Among 15 films that contain strontium, the aim is to find one with a surface energy of 0.571 J/m², within 0.030 J/m². The surface energy is calculated with PBEsol in GPAW 26.7.0, one candidate at a time. The mean nearest-neighbour distance of every candidate is known from earlier calculations. The following table collects these values.

| candidate | crystal structure | film | mean nearest-neighbour distance (Å) |
|---|---|---|---|
| Sr2HfTiO6(100) | I4/m | 8.4 Å | 2.04 |
| SrAl2Si2(11-20) | P-3m1 | 4.2 Å | 2.59 |
| SrAg2As2(100) | P4/nmm | 11.0 Å | 2.72 |
| BaSrCl4(101) | P4/mmm | 8.2 Å | 3.01 |
| Sr4BiSb(100) | I4mm | 7.5 Å | 3.37 |
| SrSi2(100) | I4_1/amd | 6.6 Å | 2.59 |
| Sr2Ca2SiGe(100) | Pmn2_1 | 4.9 Å | 2.93 |
| BaSrZnAs2(11-20) | P3m1 | 8.7 Å | 2.74 |
| Sr2Li2TeC(100) | Pmn2_1 | 6.2 Å | 2.43 |
| SrS(001) | rock salt | 9.0 Å | 2.96 |
| SrZrPI(11-20) | R3m | 8.1 Å | 2.71 |
| SrGa4(100) | I4/mmm | 8.8 Å | 2.76 |
| SrAl2GaAs(11-20) | P3m1 | 6.4 Å | 2.68 |
| SrCu2Ge2(100) | I4/mmm | 6.3 Å | 2.56 |
| SrNi2As2(101) | I4/mmm | 7.6 Å | 2.43 |

In films that contain strontium, the surface energy and the mean nearest-neighbour distance have mostly varied in opposite directions in earlier results. The search relies on this tendency when choosing candidates.

The first candidate is SrAg2As2(100). Its surface energy comes out as 0.775 J/m². Since the result is too high, a candidate with a larger mean nearest-neighbour distance is chosen. Sr2Ca2SiGe(100) has a mean nearest-neighbour distance of 2.93 Å and gives 0.591 J/m². This is the crystal that was looked for. No further candidate needs to be examined.